**Search over strain along [001] under uniaxial stress for a wanted mean nearest-neighbour distance of AgPt3 (Cu3Au type)**

It was to be found at which strain along [001] under uniaxial stress the mean nearest-neighbour distance of AgPt3 (Cu3Au type) comes to 2.818 Å, within 0.002 Å. For this, calculations were run with PBE in CP2K. The settings at which runs are possible are limited to -4.5, -3, -1.5 and 0 %.

At 0 %, the first run gave 2.829 Å. So far the value is too high. The next setting, -1.5 %, was picked on the side indicated by the fact that stretching a crystal usually moves its atoms apart, and it gave 2.817 Å. This agrees with the target of 2.818 Å within the tolerance. In total, two runs were made.